Which of the 16 films with (100) faces has a work function within 0.04 eV of 4.48 eV? I calculated the candidates in turn with PBE, using VASP 6.6.1. The table below gives the mean nearest-neighbour distance of the candidates, taken from earlier calculations.

\begin{tabular}{lrrr}
\hline
candidate & crystal structure & film & mean nearest-neighbour distance (Å) \\
\hline
Ti2PdPtSi2(100) & Pmn2\_1 & 3.8 Å & 2.505 \\
CeRuPO(100) & P4/nmm & 8.0 Å & 2.275 \\
VNi4Mo(100) & C2/m & 4.2 Å & 2.453 \\
CaCo2As2(100) & I4/mmm & 4.0 Å & 2.329 \\
WP2(100) & C2/m & 11.2 Å & 2.421 \\
InBi(100) & P4/nmm & 19.9 Å & 3.126 \\
FeRh2Sb(100) & I4/mmm & 8.1 Å & 2.642 \\
Al4GaN5(100) & C2/m & 16.8 Å & 1.966 \\
LiGaNi2P2(100) & – & 8 Å, Ga at the surface & 2.361 \\
GaAu(100) & Pnma & 6.2 Å & 2.644 \\
TiIrSi2(100) & Pmn2\_1 & 3.9 Å & 2.461 \\
Ti2O3(100) & Pnma & 11.8 Å & 2.002 \\
InAg(100) & – & 12 Å, In at the surface & 2.966 \\
NbVO4(100) & P-42\_1m & 4.7 Å & 1.867 \\
AlCoAg(100) & I4mm & 4.4 Å & 2.478 \\
TaNbN2(100) & Imm2 & 8.9 Å & 2.158 \\
\hline
\end{tabular}

Earlier results for films with (100) faces show that those with a larger mean nearest-neighbour distance mostly have a smaller work function, and this is used to guide the choice of candidates.

For the first candidate, InAg(100), the work function comes out as 4.10 eV. Too low, so FeRh2Sb(100) was next, as its mean nearest-neighbour distance of 2.642 Å is smaller. The result was 4.46 eV. This crystal is therefore the one that was sought.